Candidates among crystals that contain nitrogen for a required band gap

The task is to find, among 9 crystals that contain nitrogen, one whose band gap equals 3.288 eV within 0.100 eV. Each candidate is calculated in turn with Elk at the RPBE level. Prior to these calculations, all structures were relaxed using PBEsol. For each candidate, the mean atomic mass is available in advance, as shown below.

<table>
<tr><th>candidate</th><th>structure</th><th>mean atomic mass (u)</th></tr>
<tr><td>AlN</td><td>zinc blende</td><td>20.49</td></tr>
<tr><td>TiN</td><td>rock salt</td><td>30.94</td></tr>
<tr><td>YSc2GaN4</td><td>P2/m</td><td>38.07</td></tr>
<tr><td>InN</td><td>zinc blende</td><td>64.41</td></tr>
<tr><td>GaN</td><td>zinc blende</td><td>41.87</td></tr>
<tr><td>HfN</td><td>rock salt</td><td>96.25</td></tr>
<tr><td>BN</td><td>zinc blende</td><td>12.41</td></tr>
<tr><td>HfN</td><td>NiAs type</td><td>96.25</td></tr>
<tr><td>Al4P3N</td><td>P-43m</td><td>26.86</td></tr>
</table>

For crystals that contain nitrogen, a smaller band gap has mostly been found together with a higher mean atomic mass in earlier results, and candidates are chosen on this basis.

1. Starting with InN, the result is 0.000 eV.
2. Since the result is too low, a lower mean atomic mass is required. The candidate BN (12.41 u) gives 4.512 eV.
3. By a straight line through the last two points, the target lies near a mean atomic mass of 26.52 u. Al4P3N, with 26.86 u, comes closest and gives 0.601 eV.
4. A straight line through the last two results puts the target at a mean atomic mass of about 16.93 u. Of the remaining candidates, AlN comes nearest (20.49 u) and gives 3.357 eV.

The crystal looked for is thus identified, its result matching the target of 3.288 eV.